Al4Bi2O9 (Pbam): finding the biaxial strain in the (001) plane that gives a chosen volume per atom

Using PET-MAD-S 1.6 in UPET 0.3.1, I searched for the biaxial strain in the (001) plane that brings the volume per atom of Al4Bi2O9 (Pbam) to 11.752 Å³, within 0.040 Å³. The settings are limited to -2, -1, 0, +1 and +2 %, so any run has to use one of them.

I started at 0 %, which gave 11.925 Å³. The current value is too high. Stretching a crystal usually gives it more volume, so I chose -2 % as the next setting. It gave 11.574 Å³.

The last two runs put the target at about -1.0 % on a straight line. At -1 %, the nearest available setting, I got 11.744 Å³. Since this lies within the tolerance, no further runs were needed. The search took three runs in total.